This page tracks a search for the biaxial strain in the (0001) plane that brings the strain normal to the plane of GaSe (R3m) to 0.540 % within 0.100 %, with each run done in GPAW at the PBE+D3(BJ) level. Runs are only possible at the following settings: -1.6, -0.8, +0.8 and +1.6 %.

At -1.6 %, the first calculation yields 1.012 %.

Our current value is too high. Physics points the way here: a crystal that is stretched in a plane usually gets thinner across it. Following that, we moved to -0.8 % and obtained 0.519 %.

The result is within the tolerance, which completes the search after two runs.

If we interpolate between the runs, the value would be exactly 0.540 % at roughly -0.834 %.